At what strain along [100] under uniaxial stress does PtSi (Pnma) reach a volume per atom of 14.92 Å³, to within 0.01 Å³? To find out, we run PBEsol calculations in VASP 6.6.1 at several settings. Calculations are possible at 0, +0.5, +1 and +1.5 %, and at no other settings.

Running at +1.5 % first, we obtain 14.98 Å³. The result so far is too high. Since stretching a crystal usually gives it more volume, the next run moves to +1 %, which gives 14.95 Å³. The last two results, joined by a straight line, point to about +0.50 %. Running at the nearest available setting, +0.5 %, gives 14.92 Å³. That is close enough to 14.92 Å³, and the search ends after three runs.